Suppose we need the ionisation energy of Pt4SnSe10 (single layer) to be 5.550 eV, within 0.010 eV. Calculations with PBE in CP2K tell us which biaxial strain in its plane achieves this. Calculations are available only at the following settings: 0, +1, +2 and +3 %.

A first calculation at 0 % yields 5.412 eV. The opening run was placed at the edge of the range of settings. Its result fell short of the target, which leaves only the settings on one side to explore. Moving to +2 % gives 5.546 eV. This is close enough to 5.550 eV to end the search, which took two runs in total.